We want to know at which biaxial strain in the (001) plane the strain normal to the plane of Si2GeO6 (C222) comes to 1.60 %, allowing a deviation of 0.30 %. Calculations with rigid-ion Morse in LAMMPS give the answer. The runs can only be made at the following settings: -2.4, -1.2, +1.2 and +2.4 %.

At +1.2 %, the first run gives a value of -1.50 %.

We know that a crystal that is stretched in a plane usually gets thinner across it. With the current value too low, this points to -2.4 % as the next setting, which gives 2.89 %.

The last two runs define a straight line, which crosses the target at about -1.3 %. At -1.2 %, the nearest available setting, the result is 1.47 %.

This meets the tolerance, and the search finishes.

Here is an overview of all the runs, given in the same order as they were made.

| strain (%) | normal strain (%) |
|---|---|
| 1.2 | -1.50 |
| -2.4 | 2.89 |
| -1.2 | 1.47 |